The task is to find which of 12 crystals that contain boron has a band gap of 1.4 eV, within 0.2 eV. We shall calculate the band gap with HSE06@PBE in GPAW 26.7.0, taking one candidate after another. Before these calculations, the crystal structures were relaxed with a different method, PBEsol. We can make use of the mean atomic mass, which is known for every candidate and given in this table.

```
candidate	structure	mean atomic mass (u)
B4SbAs3	Cm	48.7
GaB2PN2	I-4m2	25.1
AlIn4BN6	P3m1	48.4
AlBN2	Pmn2_1	16.5
AlGaB2N4	P3m1	21.8
AlB3N4	Pm	14.4
YAl4BN6	P3m1	24.3
In2BN3	Cmc2_1	47.1
BaGaBO3F2	P6_3/m	38.0
AlIn2BN4	I-4	40.4
Al2B3N5	C2	15.6
AlBN2	R3m	16.5
```

Earlier results for crystals that contain boron show that those with a higher mean atomic mass mostly have a smaller band gap. We use this to guide our choice. First, In2BN3: the calculation gives 2.0 eV. We are above the target, so we go to B4SbAs3, whose mean atomic mass is higher at 48.7 u. This gives 1.5 eV. That falls within the tolerance, so the search among the crystals is complete.